For Cu2AgSn (Heusler), the biaxial strain in the (001) plane was sought at which the Fermi velocity equals 12.94 ×10⁵ m/s, within 0.02 ×10⁵ m/s. The answer was obtained from r2SCAN calculations in VASP 6.6.1. The settings at which runs are possible are limited to 0, +0.75, +1.5 and +2.25 %.

The search was started at 0 %, where 13.02 ×10⁵ m/s was obtained. Since the first run already used an extreme setting and its value came out too high, the search could only continue in one direction. The next run was made at +0.75 %, which gave 12.93 ×10⁵ m/s. The tolerance is met by this value, so the search was concluded. By interpolation between the runs, exactly 12.94 ×10⁵ m/s would be reached at about +0.667 %.